The aim is to find which of 13 crystals of three elements has a band gap of 1.24 eV, within 0.10 eV. The band gap is calculated for one candidate at a time with LDA+U in VASP. Structural relaxation preceded these calculations and was performed with PBEsol. The candidates and their known mean atomic mass are listed below.

```json
[
  {"candidate": "GeTeO4", "structure": "Cmmm", "mean atomic mass (u)": 44},
  {"candidate": "VNF", "structure": "Cmmm", "mean atomic mass (u)": 28},
  {"candidate": "InCuO2", "structure": "P3m1", "mean atomic mass (u)": 53},
  {"candidate": "TiGeO4", "structure": "I4_1/a", "mean atomic mass (u)": 31},
  {"candidate": "Y2Mn2O7", "structure": "Fd-3m", "mean atomic mass (u)": 36},
  {"candidate": "MnP2O6", "structure": "P-31m", "mean atomic mass (u)": 24},
  {"candidate": "Ca3MnO4", "structure": "C2/m", "mean atomic mass (u)": 30},
  {"candidate": "K2NiF6", "structure": "Fm-3m", "mean atomic mass (u)": 28},
  {"candidate": "Sr2CrO4", "structure": "I4/mmm", "mean atomic mass (u)": 42},
  {"candidate": "Ba2CuO3", "structure": "Immm", "mean atomic mass (u)": 64},
  {"candidate": "GdYGe2", "structure": "Amm2", "mean atomic mass (u)": 98},
  {"candidate": "InCuSe2", "structure": "I-42d", "mean atomic mass (u)": 84},
  {"candidate": "ZnSnO3", "structure": "R-3", "mean atomic mass (u)": 46}
]
```

For crystals of three elements, a higher mean atomic mass has in earlier results usually been accompanied by a smaller band gap. The next candidate was selected accordingly.

For the first candidate, TiGeO4, the band gap comes out as 3.03 eV. Since the result is too high, Ba2CuO3 is chosen next for its higher mean atomic mass of 64 u. Its calculated value is 0.00 eV. A linear estimate based on the two most recent results suggests a mean atomic mass near 50 u. Calculated next is InCuO2, the nearest remaining at 53 u, giving 0.00 eV. This result is too low, so a crystal with a lower mean atomic mass is taken next: Sr2CrO4, with 42 u. It gives 0.00 eV. Since the result is too low, Y2Mn2O7 is chosen next for its lower mean atomic mass of 36 u. Its calculated value is 1.28 eV. This crystal is therefore the one sought.